The task is to find, among 12 films with (100) faces, a crystal whose minimum direct gap is 0.835 eV. A deviation of 0.100 eV is allowed. The calculations use PBEsol in the unnamed code, one crystal after another. Start with what is known. Earlier calculations give the following mean nearest-neighbour distances for the candidates.

\begin{tabular}{lrrr}
\hline
candidate & crystal structure & film & mean nearest-neighbour distance (Å) \\
\hline
Si2Ge4Sn3C(100) & Imm2 & 4.0 Å & 2.293 \\
Zn5TeSe4(100) & I-4m2 & 8.1 Å & 2.416 \\
Zn4CdTeSe4(100) & Imm2 & 8.2 Å & 2.439 \\
SrCaSb(100) & I4/mmm & 4.8 Å & 3.181 \\
Sc2O3(100) & C2/m & 5.6 Å & 2.021 \\
Zr5Ti5Se2O18(100) & – & 10 Å, Se at the surface & 1.965 \\
ThSeO(100) & P4/nmm & 4.0 Å & 2.511 \\
GaAg2BS4(100) & I-4 & 11.0 Å & 2.108 \\
Sn2Pb3Te4Se(100) & I4mm & 8.9 Å & 2.964 \\
GaInS2(100) & Pmn2\_1 & 5.7 Å & 2.303 \\
Cd2SeS(100) & P4/nmm & 4.0 Å & 2.532 \\
ZrO2(100) & P2\_1/c & 15.2 Å & 2.054 \\
\hline
\end{tabular}

Among films with (100) faces, a larger mean nearest-neighbour distance mostly goes with a smaller minimum direct gap. This is known from earlier results, and it guides our choice.

Start with Zn5TeSe4(100). Its minimum direct gap is 1.595 eV. This is too high. So we pick a crystal with a larger mean nearest-neighbour distance: Cd2SeS(100), with 2.532 Å. It gives 0.802 eV. This crystal is the one we were looking for.